The task is to find, among 11 crystals that contain aluminium, a crystal whose band gap is 0.73 eV, to within 0.09 eV. Each candidate is calculated in turn with LDA in GPAW 26.7.0. Before these calculations, the structures had been relaxed with another method, PBEsol.

For each candidate we already know the mean atomic mass, as the following table shows.

\begin{tabular}{lrr}
\hline
candidate & structure & mean atomic mass (u) \\
\hline
Al2Cu & I4/mcm & 39.17 \\
AlGa2In3Sb6 & C2 & 103.45 \\
AlGa5N6 & P3m1 & 38.30 \\
Al3Rh & P4/mmm & 45.96 \\
AlGaInSb3 & P3m1 & 96.13 \\
AlInCdO4 & R3m & 45.46 \\
BaZrAl2O6 & P4/mmm & 37.85 \\
AlGa4As4P & Cm & 63.65 \\
Al3GaSb4 & Cm & 79.71 \\
LaY2AlO6 & R3 & 43.97 \\
AlCu2Pt & I-4m2 & 87.29 \\
\hline
\end{tabular}

Earlier results for crystals that contain aluminium show that those with a higher mean atomic mass mostly have a smaller band gap, and this guides the choice of candidates.

The first candidate is AlGaInSb3, with a band gap of 0.00 eV.

That is too low, so the next candidate should have a lower mean atomic mass: Al3GaSb4, at 79.71 u. It gives 0.67 eV.

That is close enough to 0.73 eV, and the search ends with this crystal.